A crystal with the wanted bulk modulus, picked from crystals of space group I4_1md

Task: among 12 crystals of space group I4_1md, find one with a bulk modulus of 199 GPa to within 10 GPa. Candidates are calculated one after another with MACE-MPA-0 in MACE 0.3.16. The table below gives the volume per atom of each candidate, taken from earlier calculations.

```
candidate   volume per atom (Å³)
TiMoN                     12.153
NbS                       15.523
WMoB2                     10.474
ScTaO4                    12.213
Ba2Te3                    40.308
LaMgSi                    25.408
VS                        12.993
ReMoB2                    10.202
NbAs                      17.455
TaAs                      17.453
LaTiSi                    23.951
TaMoSi2Ge2                14.758
```

In earlier results for crystals of space group I4_1md, those with a larger volume per atom mostly showed a lower bulk modulus. So we lean on the volume per atom when choosing. Starting with TiMoN: 235 GPa. Too high, so we chose TaMoSi2Ge2, with a larger volume per atom of 14.758 Å³. It gives 180 GPa. A straight line through the last two results puts the target at a volume per atom of about 13.858 Å³. Of those left, VS (12.993 Å³) is closest, and it gives 162 GPa. Not what the rule of thumb predicted: VS is further off. Volume per atom isn't everything here. On to the next. Since the value falls short of the target, the next candidate has a smaller volume per atom. This is ScTaO4 (12.213 Å³), which yields 192 GPa. This one fits 199 GPa within the tolerance, so the search ends here after four runs.